**A crystal with a wanted density among crystals that contain phosphorus**

Using CP2K 2026.2 and PBE, the density of 10 crystals that contain phosphorus is calculated candidate by candidate until one reaches 3.7 g/cm³ within 0.2 g/cm³.

The candidates, with their known mean atomic mass, are:

```
candidate	mean atomic mass (u)
Ta2Nb5P7 (C2/m)	75
InBSbP (R3m)	70
Al2AsP (R-3m)	40
Si2AsP3O14 (P1)	22
Au2SiP2 (Cmcm)	97
Al5GaAsP5 (Cm)	36
GaInP2 (P-4m2)	62
AlIn3SbP3 (Pmm2)	73
ZnSi2GeP4 (I-4)	40
Ga2AsP (Ima2)	61
```

Here we rely on earlier results for crystals that contain phosphorus, in which a higher mean atomic mass mostly goes together with a higher density.

1. For GaInP2, the first candidate, the result is 4.3 g/cm³.
2. To bring the value down, Ga2AsP is calculated (mean atomic mass 61 u, lower): 4.5 g/cm³.
3. Here the rule of thumb fails: Ga2AsP lies further from the target, so more than mean atomic mass matters. The search proceeds. To bring the result down, the search picks a crystal with a lower mean atomic mass: Al2AsP (40 u). It gives 3.8 g/cm³.

That result matches the target of 3.7 g/cm³, and the search stops after three runs.